Adjusting biaxial strain in the (0001) plane to reach a target mean nearest-neighbour distance for Sc4InN5 (R-3m)

Using PET-OMAD-S in UPET 0.3.1, I search for the biaxial strain in the (0001) plane that gives Sc4InN5 (R-3m) a mean nearest-neighbour distance of 2.2554 Å, with a tolerance of 0.0020 Å. The workflow only runs at a fixed set of settings, so I can choose among -1.5, -0.75, 0, +0.75 and +1.5 % and no other values.

I start at 0 %, which gives 2.2421 Å. At this point the result was too low. It is known that stretching a crystal usually moves its atoms apart, so the next run used +0.75 % and gave 2.2506 Å. The straight line through the last two results crosses the target at about +1.17 %. At the nearest setting, +1.5 %, I get 2.2593 Å. No setting meets the target. Settings +0.75 % and +1.5 % are neighbours, and 2.2554 Å falls between their results, yet both miss by more than the tolerance. I report +1.5 % as the closest, at 2.2593 Å, and note that linear interpolation puts the target near +1.16 %.